I looked for the biaxial strain in the (0001) plane that brings the density of Hf2AlW2C3 (P-3m1) to 12.244 g/cm³, within 0.030 g/cm³, using SevenNet-l3i5 in SevenNet. Keep in mind that runs are only possible at -3, -1.5, 0, +1.5 and +3 %, so the answer has to be one of those settings.

The first setting tried is +1.5 %, which gives 11.924 g/cm³. The current value is too low, and stretching a crystal usually lowers its density. That makes 0 % the sensible next step. It gave 12.088 g/cm³.

The linear estimate from the last two runs is about −1.4 %. I used the nearest available setting, −1.5 %, and got 12.242 g/cm³. That's within the tolerance, so the search is done.